Among crystals that contain cobalt: which crystal has the net spin moment per atom we need

The task: among 16 crystals that contain cobalt, find one whose net spin moment per atom is 1.61 μB, within 0.07 μB. We run r2SCAN in the unnamed code for one crystal at a time.

We already know the density of states near the Fermi level of each candidate from earlier calculations:

```
candidate          structure  DOS within 0.2 eV of the Fermi level (states/eV per atom)
CoNiSe2                 R-3m                                                        0.7
MnCo               CsCl type                                                        0.8
CaCoNiSn2              I-4m2                                                        0.5
Co3Cu5                 P-6m2                                                        0.6
Co7Ni2                 P-31m                                                        0.9
CoH                rock salt                                                        0.4
Co3Au3Sn2               R-3m                                                        0.5
KCoF3       cubic perovskite                                                        0.9
CoRu2Sn              Heusler                                                        0.8
VAlCo2               Heusler                                                        0.3
Fe4CoNi2Pt            P4/mmm                                                        0.8
Co3Ni3Ir                 R3m                                                        1.0
GaFe2Co                F-43m                                                        0.7
CoNiPd4Sn2              Pmmm                                                        0.3
Sc2AlCo               P4/mmm                                                        0.5
TiCo2Ge              Heusler                                                        0.2
```

Among crystals that contain cobalt, a higher density of states near the Fermi level mostly goes with a larger net spin moment per atom, according to earlier results. That helps us pick the next candidate.

1. We start with CoNiPd4Sn2. The result is 0.20 μB.
2. Too low. The next candidate should have a higher density of states near the Fermi level. We choose Co7Ni2, whose density of states near the Fermi level is 0.9 states/eV per atom, and get 1.57 μB.

This is the crystal we were looking for.